# Screening crystals of three elements for a target shear modulus

Which crystal should we pick? The candidates are 14 crystals of three elements. The goal is a shear modulus of 25.73 GPa, within 1.00 GPa. We compute the shear modulus of each candidate separately, with PET-MAD-S 1.6+D3(BJ) in UPET 0.3.1. Each candidate's mean nearest-neighbour distance is known from earlier calculations. The table lists them.

| candidate | mean nearest-neighbour distance (Å) |
|---|---|
| Li4AgF5 (C2/m) | 1.9864 |
| In3Se2S (Cm) | 2.5831 |
| Sb4TeSe5 (Cm) | 2.8423 |
| Y4As2S3 (P-6m2) | 2.7390 |
| Ga4Se3S (P3m1) | 2.4240 |
| Mg3SbP (P3m1) | 2.6853 |
| Ge2SeS3 (P3m1) | 2.4348 |
| AlGa2As3 (Cmc2_1) | 2.4424 |
| Ga2TeSe (R3m) | 2.4975 |
| Y5AlP6 (P-6m2) | 2.6914 |
| HfSiC2 (P6_3mc) | 1.9390 |
| KNaSe (P4/nmm) | 3.0556 |
| Al3AsP2 (Cm) | 2.3760 |
| Sb4Te5Se (C2/m) | 2.9976 |

We can use a trend seen in crystals of three elements. Those with a larger mean nearest-neighbour distance mostly have a lower shear modulus.

1. Candidate one is HfSiC2, with a result of 77.01 GPa.
2. Since the value exceeds the target, the next candidate should have a larger mean nearest-neighbour distance. This is Sb4TeSe5, at 2.8423 Å, which yields 20.94 GPa.
3. From a straight line through the last two results, we expect the target near a mean nearest-neighbour distance of 2.7651 Å. Among those left, Y4As2S3 is nearest, with 2.7390 Å. There we get 35.60 GPa.

After three runs, the search stops here. The results so far and the search rule point to a mean nearest-neighbour distance between 2.7390 Å and 2.8423 Å. None of the untried candidates has a value in that range. The closest result was that of Sb4TeSe5, at 20.94 GPa.